For SiGeSb2O (Cc), I searched for the strain along [001] under uniaxial stress that gives a transverse strain of -0.63 % within 0.05 %, using calculations with PBEsol in VASP. Runs were possible only at -2, -1, +1 and +2 %, so I had to choose from these values.

The first calculation was at +2 %, and the result was 0.04 %. I began with the extreme setting, but the value it gave was too high. All remaining settings lay on one side of it. With -1 % I obtained -0.61 %. Since this lies within the tolerance, I took it as the final result and stopped.